For TiAl (P4/mmm), we search for the isotropic strain that gives a shortest interatomic distance of 2.754 Å within 0.004 Å. The runs use r2SCAN in the unnamed code. Calculations are available only at -3, -2.5, -2, -1.5, -1, -0.5 and 0 %.

The first run, at -2.5 %, gives 2.742 Å. So far the value is too low. The next setting is -1 %, chosen because stretching the lattice lengthens the bonds. It gives 2.785 Å. The last two runs suggest, by a straight line, about -2.08 %. The closest setting we can use is -2 %. It yields 2.756 Å. The result lies within the tolerance. The search ends after three runs.

All runs described above are listed below in order.

```
strain (%)  shortest distance (Å)
-2.5                        2.742
-1                          2.785
-2                          2.756
```